Among 16 crystals of space group Pmn2_1, I looked for one with a formation energy of -2.20 eV/atom (within 0.10 eV/atom), calculating the candidates one after another with SevenNet-l3i5 in SevenNet. The table below lists the mean nearest-neighbour distance for each candidate, taken from earlier calculations.

```
candidate  mean nearest-neighbour distance (Å)
FeTeS                                    2.351
Ge2SnPb                                  2.692
CoNiSiGe                                 2.310
MnFeCo2P2                                2.219
FeSbAs                                   2.444
Mg2GaAgS4                                2.372
LuTaO4                                   1.942
YTaO4                                    1.955
TaAsO4                                   1.907
LaTaO4                                   1.979
TiTaO4                                   1.968
CoNiGe2                                  2.350
BaSrZr2O6                                2.229
ScTaO4                                   1.925
CaSO4                                    1.623
SrSn2PbO6                                2.184
```

In earlier results for crystals of space group Pmn2_1, those with a larger mean nearest-neighbour distance have mostly had a higher formation energy as well, and this guides the choice here.

First up is Ge2SnPb, with a result of 0.11 eV/atom.

Being too high, this calls for a candidate with a mean nearest-neighbour distance that is smaller. MnFeCo2P2, at 2.219 Å, gives -0.61 eV/atom.

That is too high, so the next candidate should have a mean nearest-neighbour distance that is smaller: TaAsO4, with 1.907 Å. It gives -1.95 eV/atom.

The result is too high, so a crystal whose mean nearest-neighbour distance is smaller comes next. That is CaSO4 (1.623 Å), which gives -2.18 eV/atom.

The calculation for CaSO4 gives -2.18 eV/atom, which satisfies the target, and the search ends after four runs.